Goal: find one of 12 crystals of space group I4mm with an effective hole mass of 0.563 mₑ, within 0.080 mₑ. Candidates are calculated one by one with PBEsol in VASP. Earlier calculations give the minimum direct gap of every candidate. The values are listed below.

| candidate | minimum direct gap (eV) |
|---|---|
| Ba4BiPSe | 0.36 |
| KNa2LiO2 | 1.87 |
| HfTiPb2O6 | 2.59 |
| BaTi2PbO6 | 2.01 |
| LuScGaN3 | 0.52 |
| Sr3NbGaO7 | 1.03 |
| Ca3HfGeO7 | 3.34 |
| Mg5TeSe2S2 | 1.77 |
| Sr3HfGeO7 | 3.15 |
| Ba3HfGeO7 | 2.81 |
| Mg4PbSe2S3 | 1.13 |
| CaLaAlO4 | 3.37 |

The search relies on a rule for crystals of space group I4mm. From earlier results, those with a larger minimum direct gap mostly show a larger effective hole mass. Candidate 1 is Ca3HfGeO7, with a result of 1.285 mₑ. Above the target, so we move to a smaller minimum direct gap. Ba3HfGeO7 has 2.81 eV and gives 4.457 mₑ. Ba3HfGeO7 goes the wrong way. The minimum direct gap alone does not decide the result. We continue. As the result exceeds the target, we turn to a crystal with a smaller minimum direct gap, namely Ba4BiPSe (0.36 eV), which yields 0.536 mₑ. The search is complete. This is the crystal it was looking for.